### Finding the thickness of a film with (010) faces at which Ca2PbO4 (Pbam) reaches a chosen minimum direct gap

Calculations with PBE in the unnamed plane-wave code are used to find out which thickness of a film with (010) faces brings the minimum direct gap of Ca2PbO4 (Pbam) to 1.705 eV, to within 0.003 eV. Calculations can only be carried out at the following settings: 5, 9.9, 14.9 and 19.8 Å.

The value at 19.8 Å, the first setting tried, is 1.697 eV. Since the first result was too low and it came from the setting at the very end of the range, the search had to move in the only direction left. This led to 14.9 Å, which gave 1.705 eV. This result is close enough to the target of 1.705 eV, and the search stops after two runs.